## Which biaxial strain in the (100) plane gives TaP (I4_1md) the right refractive index at 193 nm

So, for TaP (I4_1md): which biaxial strain in the (100) plane brings its refractive index at 193 nm to 2.45, to within 0.01? We'll work it out with r2SCAN, using VASP 6.6.1. The runs are limited to -3, -1.5, 0, +1.5 and +3 %, with nothing in between.

The first run, at +1.5 %, gives 2.47. We're over the target. To see which way things go, we try +3 %, and that gives 2.42. The target of 2.45 lies between the results for +1.5 % and +3 %, which are neighbouring settings, but neither one is within the tolerance. The closer of the two is +1.5 %, at 2.47. A straight line between the two results would hit the target at about +2.1 %.